Target for Mg (hcp): a volume per atom of 21.32 Å³, within 0.20 Å³. I change the pressure and calculate each setting with PBE in VASP. My runs have to be done at one of 0, 2, 4, 6 and 8 GPa.

Starting at 4 GPa, I get 20.87 Å³. The current value is too low, and pressure lowers the volume per atom. That points me to 2 GPa, which came out at 21.75 Å³. Neither 2 GPa nor 4 GPa gets within tolerance of the target, although 21.32 Å³ lies between their results and they are adjacent settings. I note 2 GPa as the closest, with 21.75 Å³. A straight line through both results crosses 21.32 Å³ at about 3.0 GPa.